Here is how I searched 9 crystals of two elements for a band gap of 0.25 eV, to within 0.06 eV. Each candidate was calculated separately with PBEsol+D3(BJ) in Quantum ESPRESSO 7.5. I should mention that the geometries were relaxed beforehand with PBE+D3(BJ).

These are the candidates, each with its known mean atomic mass:

| candidate | mean atomic mass (u) |
|---|---|
| SnO (P4/nmm) | 67.4 |
| InS (C2/m) | 73.4 |
| InS (P6_3/mmc) | 73.4 |
| Sb2Se3 (Pnma) | 96.1 |
| In2Te3 (R-3m) | 122.5 |
| InSe (P6_3/mmc) | 96.9 |
| CdCl2 (R-3m) | 61.1 |
| InTe (P6_3/mmc) | 121.2 |
| CdCl2 (fluorite) | 61.1 |

I chose with one rule in mind: for crystals of two elements, earlier results show the mean atomic mass and the band gap mostly move in opposite directions, so a higher mean atomic mass points to a smaller band gap.

1. The first crystal I calculated was CdCl2 (fluorite), which gave 1.38 eV.
2. The result exceeded the target, and a candidate with a higher mean atomic mass was chosen, Sb2Se3 at 96.1 u. This gave 0.72 eV.
3. From a linear estimate based on the last two results, the target should be near a mean atomic mass of 121.0 u. The closest remaining candidate is InTe, at 121.2 u, which gave 0.16 eV.
4. As the last result was too low, the search moved to a lower mean atomic mass and took InSe (96.9 u), giving 0.26 eV.

So this one fits, and I did not need to look further.